### Selecting among crystals of space group P-43m that contain arsenic by transverse speed of sound

Calculations with LDA in VASP are run on one candidate at a time to find which of 9 crystals of space group P-43m that contain arsenic has a transverse speed of sound of 3.1 km/s, within 0.1 km/s.

Values of the mean nearest-neighbour distance for all candidates, taken from earlier calculations, appear in the following table.

```
candidate  mean nearest-neighbour distance (Å)
In4As3P                                 2.5703
Ge3As4                                  2.4585
Si3As4                                  2.3912
B4AsN3                                  1.6761
Sn3As4                                  2.6344
Ga3InAs4                                2.4614
Ga4SbAs3                                2.4672
Ga4Sb3As                                2.5305
B4As3N                                  1.8213
```

In earlier results for crystals of space group P-43m that contain arsenic, a lower transverse speed of sound mostly appears together with a larger mean nearest-neighbour distance, and the search used this relation to decide which candidates to calculate. The search begins with Ga3InAs4, and the calculation gives 2.7 km/s. That result is too low, so the next candidate is a crystal with a smaller mean nearest-neighbour distance: Si3As4, whose mean nearest-neighbour distance is 2.3912 Å. It gives 3.1 km/s. That result matches the target of 3.1 km/s, so this crystal is the one that was sought.